**Biaxial strain in the (100) plane as a control on the strain normal to the plane of K2GeSnCl6 (Pm)**

The task was to find the biaxial strain in the (100) plane that brought the strain normal to the plane of K2GeSnCl6 (Pm) to 0.444 %, within 0.100 %. Calculations were done with PET-OMAD-S in UPET. Only the settings -1.5, -0.75, +0.75 and +1.5 % were accessible to the calculations.

Starting at -1.5 %, we obtained 0.974 %. The result so far was too high. It is known that a crystal that is stretched in a plane usually gets thinner across it, so +0.75 % was chosen next and gave -0.618 %. Following a straight line through the previous two runs to about -0.75 %, we ran at the nearest setting, -0.75 %, and obtained 0.468 %. This met the target of 0.444 % within the tolerance after three runs in total.

The runs are listed below in the order in which they were done.

```json
[
  {"strain (%)": -1.5, "normal strain (%)": 0.974},
  {"strain (%)": 0.75, "normal strain (%)": -0.618},
  {"strain (%)": -0.75, "normal strain (%)": 0.468}
]
```